For TiWTe8 (P422), the density depends on the biaxial strain in the (001) plane. Using MACE-MPA-0 in MACE, we search for the biaxial strain in the (001) plane that gives 7.002 g/cm³, within 0.030 g/cm³. Consider only -2.4, -1.2, 0, +1.2 and +2.4 %, since runs at any other setting are not possible here.

We begin at 0 % and obtain 7.142 g/cm³.

With the value too high, the next setting is chosen on the side indicated by the fact that stretching a crystal usually lowers its density. This is +1.2 %, and the result is 7.016 g/cm³. This meets the target: at +1.2 % the value is 7.016 g/cm³. The search took two runs.